I sought the thickness of a film with (110) faces at which the band gap of CdSe (zinc blende) reaches 0.95 eV within 0.05 eV, using PBEsol calculations in VASP. Calculations can be carried out only at the following settings: 4.3, 8.6, 12.9 and 17.2 Å.

I began at 8.6 Å and obtained 1.35 eV. With the result above the target and no direction yet known, I tried 17.2 Å next, which gave 0.97 eV. This is close enough to 0.95 eV to fall within the tolerance, so no further runs were needed.